Search over pressure for a target minimum direct gap in Na3TaNb2O9 (P-3m1)

The search described below seeks the pressure at which Na3TaNb2O9 (P-3m1) has a minimum direct gap of 3.997 eV, within 0.010 eV, with every run done with HSE06@PBE in GPAW 26.7.0. The calculations start from structures that had already been relaxed with PBE. Runs are available at 0, 5, 10 and 15 GPa and at no other settings, which means the setting in question can only be one of these.

The search begins at 5 GPa, where the result is 3.926 eV.

The result falls short of the target, and a second point is needed to tell which way to move. At 15 GPa, the value is 4.055 eV.

A straight line through the last two runs reaches the target at about 10.5 GPa, so the nearest available setting, 10 GPa, is taken next and gives 3.996 eV.

The result is within the tolerance of the target, which concludes the search.